For GaAgHg2Se4 (I-42m), the share of Se replaced by S giving a longitudinal speed of sound of 3.301 km/s, within 0.007 km/s, is located through r2SCAN calculations in VASP 6.6.1. Calculations can be set up at 0, 25, 50, 75 and 100 % and at no other settings.

At 50 %, the result is 3.455 km/s.

This is too high, and one run does not show which direction lowers it. A second run at 75 % gives 3.542 km/s.

The last two runs, joined by a straight line, meet the target at roughly 6 %. The next run is at 0 %: 3.304 km/s.

The result lies within the tolerance, and no further runs are needed.

All runs are collected in the following table in the order of execution.

\begin{tabular}{lr}
\hline
share replaced (\%) & longitudinal speed of sound (km/s) \\
\hline
50 & 3.455 \\
75 & 3.542 \\
0 & 3.304 \\
\hline
\end{tabular}